### Share of I replaced by Br required for a target mean nearest-neighbour distance in SnPI (Cm)

Target: a mean nearest-neighbour distance of 2.615 Å for SnPI (Cm), within 0.004 Å. Parameter: share of I replaced by Br. Method: PBEsol in the unnamed code. Settings other than 0, 25, 50, 75 and 100 % cannot be run.

A first calculation at 75 % yields 2.637 Å.

The value lies above the target. To fix the direction, a further run at 50 % is made. It gives 2.663 Å.

A straight line through the last two points meets the target at about 96 %, so the next run is at 100 %, the nearest available setting. It gives 2.617 Å.

This is within the tolerance, and the search ends.